## Volume per atom of Fe2Co3Ni6Pt (Pm) as a function of biaxial strain in the (010) plane

The question addressed here is which biaxial strain in the (010) plane gives Fe2Co3Ni6Pt (Pm) a volume per atom of 11.220 Å³, with a tolerance of 0.010 Å³. The answer is obtained from SevenNet-0 calculations in SevenNet. Calculations are available only at the following settings: -2, -1, 0, +1 and +2 %.

The first run, at 0 %, gives 11.329 Å³. The present value is too high. As stretching a crystal usually gives it more volume, the appropriate next setting is -1 %. The calculation at this setting gives 11.264 Å³. Fitting a straight line to the two most recent runs gives an estimate of about -1.7 %. The nearest setting that can be used is -2 %, where the result is 11.193 Å³. The workflow reports no setting within the tolerance. The target of 11.220 Å³ falls between the results for the adjacent settings -2 % and -1 %. The smaller deviation occurs at -2 %, which gives 11.193 Å³, and a straight-line interpolation between the two results reaches the target at about -1.6 %.